Results of the maximum zone-centre phonon frequency without LO shift search over crystals of space group Amm2

Among 12 crystals of space group Amm2, I looked for one with a maximum zone-centre phonon frequency without LO shift of 193.8 cm⁻¹, within 30.0 cm⁻¹, calculating one at a time with PET-OMat-S in UPET.

Here is the mean nearest-neighbour distance for each candidate, taken from earlier calculations:

| candidate | mean nearest-neighbour distance (Å) |
|---|---|
| La2Ga4FeNi | 2.646 |
| Li12Sc4SO11 | 1.968 |
| ZrMoH | 2.031 |
| Ni2Pd3PtSi3 | 2.378 |
| Al3NiCuPt | 2.549 |
| MgV2SiO8 | 1.730 |
| Al2Co3Cu3 | 2.525 |
| Hf3WO8 | 2.103 |
| BaZrGa2Pb2 | 2.987 |
| Al2B2AsP3 | 2.141 |
| KScHf2Se6 | 2.682 |
| Fe2Ni2Pd3Pt | 2.611 |

The guide here was a trend from earlier results for crystals of space group Amm2, in which a larger mean nearest-neighbour distance mostly comes with a lower maximum zone-centre phonon frequency without LO shift.

La2Ga4FeNi came first and gave 255.1 cm⁻¹.

To bring the value down, I chose KScHf2Se6, with a larger mean nearest-neighbour distance of 2.682 Å, and it gave 269.6 cm⁻¹.

Against the rule of thumb, KScHf2Se6 took the result further from the target, which shows that the mean nearest-neighbour distance isn't all that matters. With the result too high, BaZrGa2Pb2 came next because of its larger mean nearest-neighbour distance (2.987 Å). It gave 174.6 cm⁻¹.

This one fits, and the search ended after three runs.